### Adjustment of strain along [1-100] under uniaxial stress toward a set volume per atom for Ga3AlAs4 (R3m)

At which strain along [1-100] under uniaxial stress does the volume per atom of Ga3AlAs4 (R3m) come to 22.818 Å³, within 0.020 Å³? This was answered with PBEsol calculations in the unnamed code. Runs were possible only at -1, 0, +1 and +2 %.

The search started at −1 %, which gave 22.588 Å³. The last value came out too low. As stretching a crystal usually gives it more volume, the appropriate side was clear, and +1 % produced 22.828 Å³.

This was within the tolerance, and the search for 22.818 Å³ ended after two runs. Interpolated between runs, the setting for exactly 22.818 Å³ was about +0.92 %.